**Adjusting number of layers to reach a target energy above the bulk for WSeS (R3m)**

Which number of layers gives WSeS (R3m) an energy above the bulk of 0.634 J/m², within 0.004 J/m²? Each run is a PBE+D3(BJ) calculation in VASP. Only the settings 1, 2, 3 and 4 layers are open for runs.

The first run, at 4 layers, gives 0.671 J/m². With the first run at one end of the range and its value too high, there is only one direction left to search. 3 layers comes next and yields 0.652 J/m².

Still short of the target. Going further, to 2 layers, gives 0.632 J/m². This is within the tolerance, so the search ends.